Finding the pressure at which NbAu2 (P6/mmm) reaches a target lattice parameter a

For NbAu2 (P6/mmm), the pressure is sought at which the lattice parameter a equals 4.6713 Å to within 0.0060 Å. The runs use r2SCAN in GPAW. Calculations can be done at 0, 4, 8 and 12 GPa and at no other setting.

The search begins at 0 GPa, with a result of 4.6834 Å. It is known that pressure usually shortens the lattice parameters. With the current value too high, the search continues at 4 GPa, which yields 4.6520 Å. The neighbouring settings 0 GPa and 4 GPa give results on either side of 4.6713 Å, but neither lies within the tolerance. The closer of the two is 0 GPa, with 4.6834 Å. A straight line between the two results reaches 4.6713 Å at about 1.5 GPa.